Which of 16 crystals of space group Pm that contain nitrogen has a band gap of 4.65 eV, within 0.20 eV? The band gap is calculated with LAK in VASP, one candidate at a time. Structures used here come from an earlier relaxation with PBEsol. The candidates and their mean atomic masses, known in advance:

| candidate | mean atomic mass (u) |
|---|---|
| Al2Ga4SbN5 | 44 |
| ZrHf3Si2N2 | 89 |
| YAl4Ga3N8 | 32 |
| CrMo3CN3 | 49 |
| CrW3CN3 | 82 |
| HfSi3Ge2N8 | 37 |
| Ge2SnN4 | 46 |
| Hf2GeN4 | 69 |
| Ge2SiN4 | 33 |
| Ta2NbCN2 | 82 |
| NbMo2CN2 | 54 |
| Al4Ga3InN8 | 34 |
| Si2GeN4 | 26 |
| Si5GeN8 | 23 |
| YAlGa2N4 | 39 |
| NbV2CN2 | 39 |

Among crystals of space group Pm that contain nitrogen, a higher mean atomic mass has mostly gone with a smaller band gap in earlier results. The choice of the next candidate relies on this, within crystals of space group Pm that contain nitrogen only.

1. Starting with Al4Ga3InN8, the calculated band gap is 3.06 eV.
2. Too low: the search moves to a lower mean atomic mass, choosing Si5GeN8 (23 u). The result is 5.02 eV.
3. A straight line through the last two results puts the target at a mean atomic mass of about 25 u. Si2GeN4 comes nearest among those left (26 u) and gives 4.58 eV.

The search stops here, since this crystal meets the target. Total: three runs.